# Finding the share of In replaced by Al that gives MgIn2S4 (spinel) a target density

Runs with RPBE in SIESTA are used to find the share of In replaced by Al at which the density of MgIn2S4 (spinel) equals 3.464 g/cm³ within 0.060 g/cm³. Calculations are available only at the following settings: 0, 25, 50, 75 and 100 %.

Starting at 0 %, the run gives 3.757 g/cm³. Starting at an extreme setting gave a value above the target. The remaining candidates therefore all lie on one side, and 50 % is tried next. The result is 3.189 g/cm³. The last two runs, joined by a straight line, point to about 26 %. The run at 25 %, the nearest setting, gives 3.489 g/cm³. The search is complete, since the result now meets the target of 3.464 g/cm³ within the tolerance. It used three runs.

The table below lists every run described above, in the order in which it was made.

| share replaced (%) | density (g/cm³) |
|---|---|
| 0 | 3.757 |
| 50 | 3.189 |
| 25 | 3.489 |